Task: find the strain along [001] under uniaxial stress at which the density of SrTe (rock salt) reaches 4.798 g/cm³, within 0.005 g/cm³. Each run calculates the density with PW91 in GPAW 26.7.0. Calculations can be run at -3, -2, -1 and 0 % and at no other settings.

Run 1 at 0 %: 4.726 g/cm³. It is known that stretching a crystal usually lowers its density. As the value so far is too low, -1 % is chosen next and yields 4.761 g/cm³. The last two runs give a linear estimate of about -2.1 %, so the next run is at -2 %, the nearest available setting. It gives 4.797 g/cm³. This is within the tolerance, so the search ends.